The aim is to find the biaxial strain in the (001) plane at which SrNb2O6 (P4/mmm) has a volume per atom of 13.77 Å³, within 0.02 Å³. The runs were made with PBEsol in VASP 6.6.1. The choice is limited to 0, +0.75, +1.5 and +2.25 %, since these are the only settings at which runs can be made.

Starting at 0 %, the calculation gives 13.61 Å³. Here the value is too low, and stretching a crystal usually gives it more volume. This points to +1.5 % as the next setting, which yields 13.91 Å³. Drawing a straight line through the two latest points puts the target at roughly +0.80 %. At +0.75 %, the nearest available setting, the result is 13.76 Å³. This is within the tolerance of the target, so the search ends after three runs.